Our target is a uniaxial stress of −0.589 GPa for Mn3Zn2Au (Cmmm), with a tolerance of 0.100 GPa. The quantity to vary is the strain along [001] under uniaxial stress. Calculations are done with PBEsol in GPAW 26.7.0. Only the settings -1.6, -0.8, +0.8 and +1.6 % are available for the calculations.

A first calculation at +1.6 % yields 1.251 GPa.

The value so far is too high. We know that more stretching needs more tensile stress. This tells us which side to search. The next setting is +0.8 %, and it gives 0.583 GPa.

We draw a straight line through the last two results. It meets the target near −0.60 %. We run at −0.8 %, the closest setting, and get −0.553 GPa.

This is within the tolerance. The search ends here.